Among 10 crystals that contain rubidium, I searched for one whose mean nearest-neighbour distance equals 3.18 Å to within 0.04 Å, using WC calculations in GPAW 26.7.0, one candidate at a time.

For all candidates, the mean atomic mass is known beforehand. The values are listed below.

| candidate | mean atomic mass (u) |
|---|---|
| Rb2SnBr6 (Fm-3m) | 85.45 |
| RbBrO3 (R3m) | 42.67 |
| RbMnBi (P4/nmm) | 116.46 |
| RbNbO3 (cubic perovskite) | 45.27 |
| RbBi2 (cubic Laves) | 167.81 |
| Rb2PdBr6 (Fm-3m) | 84.09 |
| Rb2InAuBr6 (Fm-3m) | 96.22 |
| RbMnSb (P4/nmm) | 87.39 |
| RbLaS2 (R-3m) | 72.12 |
| Rb3BrO (Pm-3m) | 70.46 |

In earlier results for crystals that contain rubidium, the ones whose mean atomic mass is higher mostly have a mean nearest-neighbour distance that is larger. This trend, which I apply only within crystals that contain rubidium, guided the choice. For the first candidate, Rb2InAuBr6, the calculation gives 2.94 Å. To raise the result, I turned to RbMnBi, which has a higher mean atomic mass of 116.46 u. Its result is 3.11 Å. Because this is too low, I picked RbBi2 next, with a higher mean atomic mass (167.81 u). The calculation yields 3.57 Å. The closest value I obtained was 3.11 Å, for RbMnBi. Taken together with the rule used to guide the search, the results so far place the mean atomic mass of the wanted crystal between 116.46 u and 167.81 u. Because none of the remaining untried candidates lies in that window, the search ends here without a match.